Finding the biaxial strain in the (001) plane at which GaCuPCl (I2_12_12_1) reaches a given minimum direct gap

The task is to find the biaxial strain in the (001) plane for which the minimum direct gap of GaCuPCl (I2_12_12_1) equals 0.99 eV, allowing 0.01 eV. Runs are done with PBE in Quantum ESPRESSO. Calculations are limited to the settings -1.5, -1, -0.5 and 0 %.

The first calculation, at -1 %, comes out at 0.89 eV. Too low so far, and one run does not show which way to move. Second run at 0 %: 0.99 eV. That meets the target of 0.99 eV within tolerance. No further runs needed.